The aim here is to find the strain along [11-20] under uniaxial stress at which Nb5N6 (P6_3/mcm) attains a volume per atom of 10.946 Å³, to within 0.010 Å³. The volume per atom is computed with PBEsol in Quantum ESPRESSO 7.5. Calculations are available only at the following settings: 0, +1.2, +2.4 and +3.6 %.

The first run, at 0 %, gives 10.885 Å³.
The current value is too low, and the physics offers a clear guide here: stretching a crystal usually gives it more volume. Following this, the search turns to +2.4 %, where the value is 11.017 Å³.
From a linear estimate based on the last two runs, the target should lie near +1.1 %. A run at the nearest available setting, +1.2 %, gives 10.949 Å³.
This meets the target of 10.946 Å³ within the tolerance, which concludes the search after three runs.